Finding the pressure that gives Al2Cu5Pt (R-3m) a chosen volume per atom

Using EAM in LAMMPS, we look for the pressure at which Al2Cu5Pt (R-3m) reaches a volume per atom of 12.456 Å³, allowing a deviation of 0.030 Å³. Runs exist for 0, 2, 4 and 6 GPa and for no other settings, so the question has to be answered on this grid.

The first run, at 0 GPa, gives 12.895 Å³. As pressure lowers the volume per atom, and the present value is too high, the search moves towards 2 GPa. With this setting we obtain 12.657 Å³.

Drawing a straight line through the last two results, we expect the target near 3.7 GPa. We run the closest available setting, 4 GPa, and obtain 12.457 Å³. The result therefore meets the target of 12.456 Å³ within the tolerance, and we end the search.

The following table summarises the runs made, keeping the order in which they were done.

```
pressure (GPa)	volume per atom (Å³)
0	12.895
2	12.657
4	12.457
```